## A target minimum direct gap among crystals of space group R3 that contain oxygen

The search asks which of 9 crystals of space group R3 that contain oxygen has a minimum direct gap of 3.6 eV, within 0.1 eV. The minimum direct gap is calculated with LDA in SIESTA, one candidate at a time. The calculations start from crystal structures that had previously been relaxed with PBE.

For every candidate, the mean atomic mass is known in advance and is listed in the following table.

<table>
<tr><th>candidate</th><th>mean atomic mass (u)</th></tr>
<tr><td>LiTaNbHO6</td><td>37.78</td></tr>
<tr><td>Na2TaNbO6</td><td>41.58</td></tr>
<tr><td>CaSc2SnO6</td><td>34.47</td></tr>
<tr><td>ZnCdSn2O6</td><td>51.12</td></tr>
<tr><td>Li2TaNbO6</td><td>38.37</td></tr>
<tr><td>SrSc2SnO6</td><td>39.22</td></tr>
<tr><td>TaNbAg2O6</td><td>58.56</td></tr>
<tr><td>BaSc2SnO6</td><td>44.19</td></tr>
<tr><td>ZrFe2PbO6</td><td>50.61</td></tr>
</table>

Earlier results for crystals of space group R3 that contain oxygen show that those with a higher mean atomic mass mostly have a smaller minimum direct gap, and this guided the choice of candidates.

The search begins with Li2TaNbO6, and the calculation gives 3.4 eV. The value falls short, so LiTaNbHO6 is calculated next, as its mean atomic mass of 37.78 u is lower. This gives 3.6 eV. That result matches the target of 3.6 eV, so this crystal is the one that was sought.